I want the biaxial strain in the (010) plane at which the volume per atom of SiGe (Pmma) reaches 22.29 Å³, within 0.05 Å³. I calculate it with PBEsol in VASP. Runs are possible at 0, +1, +2 and +3 % only.

At 0 % the result is 21.28 Å³.

Current result: too low. Because stretching a crystal usually gives it more volume, the next setting is +1 %. It gives 21.61 Å³.

A linear estimate gives about +3.1 %. I take +3 %, the nearest setting, and get 22.29 Å³.

This result is within the tolerance, so no further runs are needed.

The table lists every run so far, in the order of execution.

```
strain (%)  volume per atom (Å³)
0                          21.28
1                          21.61
3                          22.29
```